We sought, among 15 crystals that contain oxygen, a crystal with a band gap of 4.01 eV to within 0.20 eV. Candidates were calculated one after another with PBEsol using ABINIT 10.8.3.

The following table gives the formation energy of the candidates, taken from earlier calculations.

```
candidate    structure  formation energy (eV/atom)
ZrHfO4           P-4m2                     -3.5445
ScTiAl2O6           R3                     -3.1175
YGaO3              R32                     -2.6514
HfTiSn2O8         C2/m                     -2.5145
YTaO4             P2_1                     -3.2959
PbTiO3            P4mm                     -2.3896
Al2PdO4         spinel                     -2.0510
GaInO2            R-3m                     -1.5047
VAlO4          P-42_1m                     -2.5333
K2ZnO2            Immm                     -1.1859
Li2GeSnN2O2         Pc                     -1.1128
Na3CuO3       P4_2/mnm                     -1.1604
Zr3SiO8           R-3m                     -3.1592
Sr2TiSnO6         Pmm2                     -2.7496
Zr3HfO8           C222                     -3.5066
```

For crystals that contain oxygen, earlier results indicate that the band gap is mostly smaller where the formation energy is higher. The search made use of this relation.

For Na3CuO3, the first candidate, the calculation yields 1.22 eV. As the result falls short of the target, we turned to a crystal with a lower formation energy, namely Sr2TiSnO6 (-2.7496 eV/atom), which yields 2.35 eV. Since the result is too low, ZrHfO4, whose formation energy is lower at -3.5445 eV/atom, was calculated next, giving 4.23 eV. Fitting a straight line to the last two points, the target corresponds to a formation energy near -3.4515 eV/atom. Zr3HfO8, at -3.5066 eV/atom, is the nearest candidate left and yields 3.99 eV. The result lies within the tolerance, and this crystal is therefore the one sought.